Screening crystals of space group P2_1 for a target mean nearest-neighbour distance

Aim: find which of 13 crystals of space group P2_1 has a mean nearest-neighbour distance of 1.604 Å, within 0.040 Å. The mean nearest-neighbour distance is calculated with PBE in GPAW, one candidate at a time. For every candidate, the mean atomic mass is known in advance. It is listed below.

```
candidate   mean atomic mass (u)
PdRuGe2                       88
ZnTl2Cl4                      88
CsPH2O4                       29
ScAlInN3                      38
NiPdPt2Ge4                   106
YTaO4                         56
NaAgGeS3                      50
GaCo2As                       66
MnMoSi2                       52
LiAgGeS3                      47
Ni2TeCS2                      54
SiO2                          20
CoAsP                         55
```

Earlier results for crystals of space group P2_1 show a trend. Those with a higher mean atomic mass mostly have a larger mean nearest-neighbour distance. This guides the choice of candidates.

1. First candidate: YTaO4. Its mean nearest-neighbour distance comes out at 2.047 Å.
2. Too high. So the next candidate has a lower mean atomic mass. This is SiO2, at 20 u. Result: 1.631 Å.

This is the crystal we were looking for. No further candidate is needed.